Target: a transverse speed of sound of 1.425 km/s, within 0.100 km/s, among 10 crystals that contain germanium. Calculations are MACE-MPA-0 in MACE, one candidate per run. For each candidate I already have the mean atomic mass:

```
candidate,mean atomic mass (u)
Mg2ZrGeO6 (R3),31
Mg3Ge2O7 (Cmc2_1),28
HfSiGeSnO8 (Cmmm),44
GeSn2Pb3 (Cm),155
SiGe2C3 (Cm),35
GeSn3O8 (P2/m),46
Ge4Te3S (Pm-3m),88
NdMn6Si5Ge (P6mm),53
PdPt5Ge3 (Amm2),144
Si6GeSnC4 (P1),34
```

Previous results for crystals that contain germanium link a higher mean atomic mass with a lower transverse speed of sound in most cases, and I choose the next candidate with that in mind. The first candidate is Si6GeSnC4, and its transverse speed of sound comes out as 3.744 km/s. Above target. Next candidate: PdPt5Ge3, mean atomic mass 144 u, which is higher. It gives 1.454 km/s. This is within tolerance, so the search ends here after two runs.